### The lattice parameter a of AlGa3In2As6 (Cm) as a function of share of As replaced by Sb, and where it meets the target

The aim here is a lattice parameter a of 16.44 Å for AlGa3In2As6 (Cm), accurate to 0.06 Å, and the setting to vary is the share of As replaced by Sb. All runs use PBEsol in the unnamed plane-wave code. The calculations are limited to a fixed set of settings, namely 0, 16.7, 66.7, 83.3 and 100 %, and no values in between are available.

We begin at 66.7 % and obtain 16.10 Å. We are too low, but one run does not show which direction raises the value. A second run at 0 % gives 15.24 Å. From a linear estimate based on the last two runs, the target should lie near 93 %. The run at 100 %, as close as the settings allow, gives 16.43 Å. This result is within the tolerance, so the search is finished.

It helps to have the runs side by side, so here they are in the order in which they were performed.

| share replaced (%) | a (Å) |
|---|---|
| 66.7 | 16.10 |
| 0 | 15.24 |
| 100 | 16.43 |